I want the thickness of a film with (10-11) faces that brings the minimum direct gap of CaZn2Sb2 (P-3m1) to 1.01 eV, within 0.03 eV, and I find it through PBE calculations in GPAW. In this workflow I am limited to the settings 3.5, 6.9, 10.4 and 13.8 Å.

The first run, at 6.9 Å, gives 0.86 eV. This is too low. To learn which way to move, I run a second point at 13.8 Å, which gives 0.52 eV. That moved away from the target. I turn around and try 3.5 Å, which gives 1.02 eV. The value is within the tolerance, which completes the search in three runs.